Searching crystals that contain iron for a chosen maximum instantaneous d-shell moment

We have 12 crystals that contain iron and want one with a maximum instantaneous d-shell moment of 1.77 μB, give or take 0.06 μB. Each candidate gets its own PBEsol+DMFT calculation in w2dynamics. All calculations start from crystal structures that PBEsol has already relaxed. The calculations assume a paramagnet at 600 K. Each candidate's maximum lasting d-shell moment comes from earlier calculations and appears in the table below.

```
candidate   structure  max. lasting moment of a d shell (μB)
FeSe        NiAs type                                  1.557
Sr2FePbO6        I4/m                                  3.517
Ba2FePbO6       Fm-3m                                  3.494
FeCo3Si2           Cm                                  2.265
FeCo2Ni          Pmm2                                  1.760
Mn4Al5Fe       P4/mmm                                  2.243
InFe6Si          R-3m                                  2.290
GaFe2AgTe4         P1                                  2.737
Fe2CoGe         F-43m                                  2.458
Fe2CoNi4Pd     P4/mmm                                  2.562
FeCo3B4            Pm                                  0.551
MnFeIr6        P4/mmm                                  1.090
```

In earlier results for crystals that contain iron, candidates whose maximum lasting d-shell moment is larger mostly have a maximum instantaneous d-shell moment that is larger. This guides which one the search tries. The search starts with Fe2CoGe. Its maximum instantaneous d-shell moment is 2.68 μB. Since the value lies above the target, we choose MnFeIr6 for its smaller maximum lasting d-shell moment, 1.090 μB. Its result is 2.35 μB. That is too high, so we pick a crystal with a smaller maximum lasting d-shell moment: FeCo3B4, with 0.551 μB. It gives 1.76 μB. With that, the search finds its crystal and ends.